### Finding the biaxial strain in the (0001) plane at which Al2CS (R3m) reaches a chosen band gap

The task in this exercise is to find the biaxial strain in the (0001) plane that brings the band gap of Al2CS (R3m) to 0.597 eV, to within 0.010 eV, using PBEsol as implemented in ABINIT. Calculations are available only at the following settings: -3, -2, -1 and 0 %.

At 0 %, the first result is 0.745 eV.
Our first choice was an extreme setting, and it produced a value that is too high. Only one side of the range is left to search. Running -1 % gives 0.674 eV.
A straight line through the last two runs reaches the target at about -2.1 %. The nearest available setting is -2 %, which gives 0.594 eV.
Since this result is within the tolerance of the target, no further run is needed.

Each run described so far appears in the following table, in order of execution.

| strain (%) | band gap (eV) |
|---|---|
| 0 | 0.745 |
| -1 | 0.674 |
| -2 | 0.594 |